### A screen of crystals of the NiAs type for a desired elastic constant C33

Which of 10 crystals of the NiAs type reaches an elastic constant C33 of 77 GPa, within 10 GPa? To answer this, the elastic constant C33 is calculated with MACE-MPA-0 in MACE 0.3.16, one candidate after another.

The table below gives the mean nearest-neighbour distance of the candidates, taken from earlier calculations.

```
candidate,mean nearest-neighbour distance (Å)
NbN,2.22
MgTe,2.99
NiSb,2.61
SmGd,3.58
PtBi,2.85
PdSb,2.79
AlRu,2.56
PtSb,2.79
ZrC,2.35
NiSe,2.51
```

Previous results for crystals of the NiAs type suggest an opposing trend: where the mean nearest-neighbour distance is larger, the elastic constant C33 is mostly lower, and the search draws on this.

The search opens with NiSb, for which the elastic constant C33 comes to 178 GPa. Since this is too high, a crystal with a larger mean nearest-neighbour distance is taken next: PtBi, with a mean nearest-neighbour distance of 2.85 Å, which gives 189 GPa. Contrary to what the rule of thumb suggests, the value for PtBi lies further from the target, and the mean nearest-neighbour distance clearly does not account for everything. The search proceeds nonetheless. With the value too high, the next choice is MgTe, which has a larger mean nearest-neighbour distance of 2.99 Å and gives 100 GPa. The result lies above the target, so the next candidate should have a larger mean nearest-neighbour distance. This is SmGd, whose mean nearest-neighbour distance is 3.58 Å, and it yields 79 GPa. This crystal thus meets the target of 77 GPa, which concludes the search.